Using RPBE in VASP, we looked for the volume per atom at which the pressure of Be (Pm-3m) comes to 7 GPa, allowing a deviation of 1 GPa. Calculations are available only at 9.262, 9.683, 10.104, 10.946, 11.367 and 11.788 Å³, so the answer is limited to these settings.

Starting at 11.788 Å³, we obtain −7 GPa. So far the result is too low. Because a smaller volume means a higher pressure, the search continued with 10.946 Å³ and obtained −3 GPa.

The last two runs, joined by a straight line, suggest roughly 8.84 Å³, and the nearest setting we could use, 9.262 Å³, yields 12 GPa. A straight line through the last two runs reaches the target at about 9.82 Å³. The nearest available setting is 9.683 Å³, which gives 7 GPa. The target, 7 GPa, is thus reached within the tolerance after four runs, and the search ends.

A complete list of these runs, in the order in which they were made, is given in the table that follows.

| volume per atom (Å³) | pressure (GPa) |
|---|---|
| 11.788 | −7 |
| 10.946 | −3 |
| 9.262 | 12 |
| 9.683 | 7 |